Screening crystals that contain sulfur for a target mean nearest-neighbour distance

The task is to find, among 13 crystals that contain sulfur, a crystal with a mean nearest-neighbour distance of 2.402 Å. The tolerance is 0.010 Å. The calculations use PBE+D3(BJ) in the unnamed code, one candidate at a time.

The mean atomic mass of all candidates is already available. It is listed below.

```
candidate          mean atomic mass (u)
ZrTiS4 (P-3m1)                       45
Sb4Te4SeS (Pm)                      111
HfTiS4 (P-3m1)                       59
ScNb2InSe4S4 (Cm)                    66
WMoTe2SeS (P3m1)                    108
TaReW2S8 (P-6m2)                     83
Nb2WMoS8 (Pmm2)                      60
MoTeS (P6_3mc)                       85
VSeS (P3m1)                          54
TiPtS4 (P2/m)                        62
HfTeS (P6_3mc)                      113
Ga2In2Te3S (R3m)                     98
VSnS4 (P2/m)                         50
```

Earlier results for crystals that contain sulfur help here. In them, mean atomic mass and mean nearest-neighbour distance mostly increase together. The choice of candidate follows from this. We start with Sb4Te4SeS. The calculation gives 2.847 Å. Since the result is too high, the next candidate has a lower mean atomic mass. It is VSnS4, whose mean atomic mass is 50 u. The calculation gives 2.407 Å. The result lies within the tolerance. So this is the crystal sought.